Calculations with VASP, using r2SCAN, are performed candidate by candidate in order to find which of 12 crystals that contain arsenic has a Debye temperature of 390.8 K, within 5.0 K. For each candidate the mean nearest-neighbour distance has been computed before, and the results are set out here.

```
candidate,structure,mean nearest-neighbour distance (Å)
AlGaSbAs,Pm,2.513
Ga4SbAs3,P6_3mc,2.482
Ga2CdGeAs4,I-42m,2.470
Al4SbAsP2,P-42m,2.441
Mg4AsBr3Cl2,P-62m,2.562
Al4As3P,Pmm2,2.417
Al3GaSbAs3,R3m,2.495
Al4Sb3As,P-43m,2.571
Al3CuAs2Se2,P-4m2,2.431
TaPbAsO6,P312,1.942
Al3SbAsP,P3m1,2.454
Al4AsP3,P-43m,2.385
```

Among crystals that contain arsenic, a larger mean nearest-neighbour distance has generally gone together with a lower Debye temperature in earlier results. The search makes use of this. The first candidate is Al4Sb3As, whose Debye temperature comes out at 318.8 K. Being too low, the result points towards a smaller mean nearest-neighbour distance. The choice falls on Al4As3P (2.417 Å), which gives 437.3 K. A linear estimate places the target at a mean nearest-neighbour distance of about 2.477 Å, and the remaining candidate nearest to it is Ga4SbAs3, whose mean nearest-neighbour distance is 2.482 Å. Its result is 322.3 K. The two most recent results, taken as lying on a straight line, indicate a mean nearest-neighbour distance of approximately 2.443 Å. Al4SbAsP2, with 2.441 Å, is closest to this and yields 425.3 K. Of the candidates not yet calculated, Al3SbAsP, with a mean nearest-neighbour distance of 2.454 Å, lies nearest to the linear estimate of 2.455 Å. It gives 392.2 K. This is the crystal that was sought, and the search ends after five runs.